The question was which of 8 films that contain germanium had a work function of 4.21 eV, within 0.04 eV. We calculated the work function one candidate at a time, with PBEsol in GPAW. Earlier calculations gave the mean nearest-neighbour distance of each candidate. The table lists them.

```
candidate	crystal structure	film	mean nearest-neighbour distance (Å)
CaGe2(11-20)	P6_3mc	4.0 Å	2.5803
Ti2SiGe(100)	C2/m	8.7 Å	2.6092
Pt3Ge(010)	C2/m	3.9 Å	2.3982
TaSiGe(001)	C2	20.0 Å	2.5768
Ni2SiGe(010)	Pmn2_1	5.3 Å	2.3206
Ga2Fe5Ge3(10-10)	–	7 Å, Ga at the surface	2.3742
ZrGeSb(101)	P4/nmm	3.5 Å	2.7244
SiGeSn2(010)	Cm	8.3 Å	2.6101
```

For films that contain germanium, earlier data linked mean nearest-neighbour distance and work function. A larger mean nearest-neighbour distance mostly came with a smaller work function. That guided which candidate we tried. The first candidate was Ni2SiGe(010). Its work function came out as 4.74 eV. That was too high. So a crystal with a larger mean nearest-neighbour distance came next: Pt3Ge(010), with 2.3982 Å. It gave 5.27 eV. The value for Pt3Ge(010) went the wrong way. Mean nearest-neighbour distance did not explain everything. We kept searching. With the result too high, the next choice is SiGeSn2(010), which has a larger mean nearest-neighbour distance (2.6101 Å). The calculation gives 4.40 eV. Above the target. A crystal with a larger mean nearest-neighbour distance was needed. We took ZrGeSb(101) (2.7244 Å), which gave 4.19 eV. This was the one. It met the target of 4.21 eV, and the search ended after four runs.